An ionisation energy of 6.3 eV, to within 0.1 eV, is the aim of a search among 14 films that contain titanium. Candidates are calculated one at a time with PBE in Quantum ESPRESSO. The table below lists the mean nearest-neighbour distance of the candidates as known from earlier calculations.

| candidate | crystal structure | film | mean nearest-neighbour distance (Å) |
|---|---|---|---|
| MgTi2O5(001) | Cmcm | 5.1 Å | 1.823 |
| TiSiC2(11-20) | P6_3mc | 8.0 Å | 1.888 |
| ZrTiPb2O6(010) | Amm2 | 12.0 Å | 2.028 |
| Rb2TiCl6(111) | Fm-3m | 11.8 Å | 2.613 |
| Sr2HfTiO6(100) | I4/m | 5.7 Å | 2.027 |
| TiNiSi(110) | half-Heusler | 9.9 Å | 2.353 |
| Ti2O3(100) | Pnma | 3.9 Å | 1.955 |
| CaTi2O5(010) | Pmmn | 17.6 Å | 1.883 |
| Ti3S2O4(001) | – | 7 Å, S at the surface | 2.019 |
| TiSnO4(100) | I-4m2 | 3.9 Å | 1.914 |
| TiO2(010) | Pnma | 5.7 Å | 1.819 |
| TiSiO4(110) | I4_1md | 8.8 Å | 1.764 |
| TiGeO4(100) | P-42_1m | 4.6 Å | 1.825 |
| Ti2N2O(010) | Cc | 10.3 Å | 1.885 |

For films that contain titanium, a larger mean nearest-neighbour distance has mostly been found together with a lower ionisation energy. The next candidate is chosen on this basis. The first candidate is TiGeO4(100), for which an ionisation energy of 8.1 eV is obtained. As the value is too high, Sr2HfTiO6(100) is calculated next, its mean nearest-neighbour distance being larger at 2.027 Å. The result is 5.3 eV. A mean nearest-neighbour distance of about 1.955 Å is estimated for the target by a straight line through the last two points. Ti2O3(100), with 1.955 Å, comes nearest and yields 4.5 eV. With Ti2O3(100), the search moves away from the target despite the rule of thumb, indicating that the mean nearest-neighbour distance is not all that counts. Further candidates are considered. As the value is too low, CaTi2O5(010) is calculated next, its mean nearest-neighbour distance being smaller at 1.883 Å. The result is 6.7 eV. From a linear estimate through the last two results, the target corresponds to a mean nearest-neighbour distance of about 1.896 Å. The closest remaining candidate is TiSiC2(11-20), with 1.888 Å, which yields 4.3 eV. Too low a value is obtained, so the search moves to a smaller mean nearest-neighbour distance. For Ti2N2O(010), with 1.885 Å, the result is 6.3 eV. With this result, the search is concluded. This crystal meets the target.